### A search of films that contain scandium for a prescribed minimum direct gap

The question considered here is which of 9 films that contain scandium has a minimum direct gap of 1.31 eV, within 0.04 eV. The minimum direct gap is calculated for one candidate at a time with PBEsol in Quantum ESPRESSO.

Listed below is the mean nearest-neighbour distance of each candidate, as found in earlier calculations.

```
candidate       crystal structure    film  mean nearest-neighbour distance (Å)
Sc3Al2N5(100)                C2/m   8.8 Å                               1.9927
YSc4N5(001)                  I4/m   4.6 Å                               2.1289
Sc3AlInN5(010)               Imm2   9.0 Å                               2.1523
ScAlN2(110)                P4/mmm   4.3 Å                               2.0408
ScGaN2(11-20)                P3m1   8.4 Å                               1.9429
ScAlGaN3(110)                I4mm   8.6 Å                               2.0325
Sc5InN6(100)                 C2/m   9.5 Å                               2.1191
ScGaO3(10-10)            P6_3/mmc   5.7 Å                               1.9392
Sc2AlN3(100)               Cmc2_1  16.0 Å                               1.9652
```

The selection is guided by a trend found earlier for films that contain scandium: those with a larger mean nearest-neighbour distance tend to have a smaller minimum direct gap.

The first candidate is ScAlGaN3(110), for which the minimum direct gap comes out as 1.58 eV. Being too high, this result points to a crystal with a larger mean nearest-neighbour distance. The choice falls on Sc5InN6(100) (2.1191 Å), which yields 0.83 eV. The last two results, joined by a straight line, suggest a mean nearest-neighbour distance of about 2.0637 Å. Among the candidates not yet calculated, ScAlN2(110) (2.0408 Å) is closest. It gives 1.08 eV. The search ends without a match. From the results so far and the rule that guided the search, the wanted crystal should have a mean nearest-neighbour distance between 2.0325 Å and 2.0408 Å. None of the untried candidates falls in that range. The closest result was that of ScAlN2(110), at 1.08 eV.